### Screening of crystals that contain indium for a given band gap

Target: band gap of 5.046 eV (tolerance 0.090 eV). Candidates: 11 crystals that contain indium. Method: HSE06@PBE, GPAW 26.7.0, one candidate per run. Crystal structures were relaxed with r2SCAN before these calculations. Known values of mean atomic mass for all candidates:

| candidate | structure | mean atomic mass (u) |
|---|---|---|
| In2CdS4 | I-42m | 67.18 |
| AlGaInN3 | Cm | 42.26 |
| In2O3 | Ia-3 | 55.53 |
| AlGaIn4N6 | Cm | 53.34 |
| AlInSe3 | Cm | 75.74 |
| AgInTe2 | I-42d | 119.47 |
| Al2GaInO6 | R3 | 33.45 |
| In2CdTe4 | I-42m | 121.78 |
| AlGaIn6N8 | Cm | 56.11 |
| In2O3 | Pbcn | 55.53 |
| TaInPb2O6 | I4/m | 80.62 |

Trend used for selection, valid for crystals that contain indium: a higher mean atomic mass usually goes with a smaller band gap, according to earlier results. The search starts with In2CdS4, which gives 2.269 eV. This is too low, so a crystal with a lower mean atomic mass is next: Al2GaInO6, with 33.45 u. It gives 4.989 eV. With 4.989 eV, Al2GaInO6 meets the target of 5.046 eV after two runs.